# Screening crystals that contain germanium for a target formation energy

We search 12 crystals that contain germanium for one with a formation energy of -3.11 eV/atom (to within 0.10 eV/atom), calculating candidates one by one with r2SCAN+D3(BJ)-ATM in the unnamed plane-wave code.

Earlier calculations provide the following volumes per atom for the candidates.

```
candidate	structure	volume per atom (Å³)
MgGeN2	I-42d	11.6
Ge2CO6	C222	12.9
MgZnSiGeP4	I-4	20.2
Zr2SiGeO8	I-4m2	11.3
W2MoSiGe5	C2	14.6
SrGe2	P6/mmm	25.2
W2MoSi3Ge3	C2	14.0
Hg2GeSnAs4	I-4	26.6
MgGeSb2	I-42d	31.0
LaTaGe2O8	I-4m2	12.6
In2SiGeO7	Cm	12.4
ZrTiSi3Ge	C222	15.6
```

Earlier results for crystals that contain germanium show that those with a larger volume per atom mostly have a higher formation energy, which guides our choice among them.

1. The first result, for ZrTiSi3Ge, is -0.50 eV/atom.
2. The value is above the target. The next candidate should have a smaller volume per atom. Zr2SiGeO8 has 11.3 Å³, and it gives -3.13 eV/atom.

This is the crystal we were after, which completes the search.